# Searching crystals that contain oxygen for a target band gap

I searched 11 crystals that contain oxygen for a band gap of 2.270 eV, allowing 0.200 eV either way, calculating one candidate at a time with MS0 in VASP 6.6.1.

Here are the candidates with their mean nearest-neighbour distance, as found in earlier calculations:

\begin{tabular}{lrr}
\hline
candidate & structure & mean nearest-neighbour distance (Å) \\
\hline
ZrO2 & P4\_2/nmc & 2.065 \\
MgSc3O & Pm-3m & 2.436 \\
LiNbO2 & P6\_3/mmc & 2.111 \\
Bi2SeO2 & I4/mmm & 2.516 \\
K2TaNbO6 & R3m & 2.069 \\
RbNbO3 & P4mm & 2.086 \\
ScAuO2 & P6\_3/mmc & 2.053 \\
WMoO6 & P4/n & 1.812 \\
CuScO2 & P6\_3/mmc & 1.906 \\
Si2N2O & Cmc2\_1 & 1.663 \\
ZrHfN2O & I4mm & 2.018 \\
\hline
\end{tabular}

In my earlier results for crystals that contain oxygen, those with a larger mean nearest-neighbour distance mostly have a smaller band gap. I used this to guide the choice, but only within crystals that contain oxygen. The first candidate was LiNbO2. Its band gap came out as 1.890 eV. The result was below the target, so the next run was ScAuO2, with its smaller mean nearest-neighbour distance of 2.053 Å. It gave 2.074 eV. This crystal is the one I was looking for, so the search ends here.